## Finding a suitable minimum direct gap among crystals that contain arsenic

Among 12 crystals that contain arsenic, we search for one whose minimum direct gap equals 0.83 eV to within 0.04 eV. Each candidate is calculated in turn with MS2 in VASP. Before these calculations, the crystal structures had been relaxed with PBE.

For every candidate, the mean atomic mass is known in advance and is given in the following table.

| candidate | mean atomic mass (u) |
|---|---|
| CaLiAs (P-62m) | 40.65 |
| Hg2As3I (C2/c) | 125.47 |
| Al2Ga3Sb2As3 (I-4m2) | 73.14 |
| Al5As4P (R3m) | 46.56 |
| AlGa2As3 (P3m1) | 65.20 |
| Ga7AsP6 (R3m) | 53.49 |
| KNaGeAs2 (Ima2) | 56.91 |
| CaCd2As2 (P-3m1) | 82.95 |
| Al3InAs4 (R3m) | 61.93 |
| AlInAsP (R3m) | 61.92 |
| FeAs2 (Pnnm) | 68.56 |
| V2MnCoAs2 (R3m) | 60.93 |

For crystals that contain arsenic, earlier results indicate that the minimum direct gap is mostly smaller where the mean atomic mass is higher. This relation helps in choosing which candidate to try. For Al3InAs4, the first candidate, the calculated minimum direct gap is 1.26 eV. Being above the target, this result leads us to CaCd2As2, which has a higher mean atomic mass of 82.95 u. The calculation returns 0.45 eV. Drawing a straight line through the two most recent results, the target corresponds to a mean atomic mass of roughly 73.09 u. Of the candidates left, Al2Ga3Sb2As3 (73.14 u) is nearest, and its result is 0.56 eV. Since the value is too low, we move to a crystal with a lower mean atomic mass, namely AlGa2As3 at 65.20 u. Its result is 0.90 eV. A straight line through the last two results puts the target at a mean atomic mass of about 66.83 u. Among the remaining candidates, FeAs2 comes nearest, at 68.56 u, and it gives 0.84 eV. This crystal is therefore the one being looked for, and the search stops.